### Finding a crystal with a wanted volume per atom among crystals that contain sulfur

The task is to pick from 9 crystals that contain sulfur the one whose volume per atom is 30.080 Å³, to within 0.500 Å³. Each candidate in turn is calculated with PBEsol, using the unnamed plane-wave code.

The mean atomic mass is already known for each candidate.

| candidate | mean atomic mass (u) |
|---|---|
| Pb8Te4SeS3 (I4/mmm) | 146.45 |
| CaHfS3 (Pnma) | 62.95 |
| Sr3Ir2S7 (C2/m) | 72.64 |
| GeSb2S4 (I-4m2) | 63.48 |
| ZnCd3Te2SeS (Cm) | 96.11 |
| Be3CuS4 (P-43m) | 27.35 |
| Ag8SO3 (F-43m) | 78.58 |
| Y2S3 (P-3m1) | 54.80 |
| Mg5Zn3S8 (R3m) | 35.88 |

A guide for crystals that contain sulfur: when the mean atomic mass is higher, the volume per atom is mostly larger. Earlier results show this.

1. We start with CaHfS3, which gives 20.753 Å³.
2. That is too low. So we take a crystal with a higher mean atomic mass: Pb8Te4SeS3, at 146.45 u. It gives 30.149 Å³.

So this crystal is the one. The search took two runs.